# Screening crystals that contain sodium for a target shear modulus

Target: a shear modulus of 4.22 GPa, within 1.00 GPa, among 13 crystals that contain sodium. Each candidate is calculated separately with PBE in the unnamed plane-wave code. For each candidate, the volume per atom from earlier calculations is as follows.

```json
[
  {"candidate": "Na2LiBi3S6 (C2/m)", "volume per atom (Å³)": 23.614},
  {"candidate": "NaLiNb2O6 (R3)", "volume per atom (Å³)": 12.382},
  {"candidate": "Na2CdPb (F-43m)", "volume per atom (Å³)": 26.432},
  {"candidate": "Na4LiH5 (I4/mmm)", "volume per atom (Å³)": 13.042},
  {"candidate": "NaYZr2O6 (Fm-3m)", "volume per atom (Å³)": 13.959},
  {"candidate": "KNaH2S2 (Pm)", "volume per atom (Å³)": 21.726},
  {"candidate": "K4Na2Al2As3P (Cm)", "volume per atom (Å³)": 27.431},
  {"candidate": "Na2CuAgI4 (P-42m)", "volume per atom (Å³)": 38.159},
  {"candidate": "Na4MgTe2Cl2 (I4/mmm)", "volume per atom (Å³)": 26.408},
  {"candidate": "NaSc3HgSbAs3 (R3m)", "volume per atom (Å³)": 28.989},
  {"candidate": "NaLi2Cu3Cl6 (P31m)", "volume per atom (Å³)": 21.550},
  {"candidate": "NaLi2TlTe3 (P4/mmm)", "volume per atom (Å³)": 32.831},
  {"candidate": "Na6AgAuO4 (Cmmm)", "volume per atom (Å³)": 18.616}
]
```

The choice leans on earlier results for crystals that contain sodium, where a larger volume per atom has mostly meant a lower shear modulus.

First candidate: NaSc3HgSbAs3. Its shear modulus comes out at 13.06 GPa. That's too high, so next is a crystal with a larger volume per atom: NaLi2TlTe3, at 32.831 Å³. It gives 8.26 GPa. A straight line through the last two results puts the target at a volume per atom of about 36.065 Å³. Among the remaining candidates, Na2CuAgI4 comes nearest, at 38.159 Å³. It gives 3.58 GPa. So this crystal is the one, and no further candidates need checking.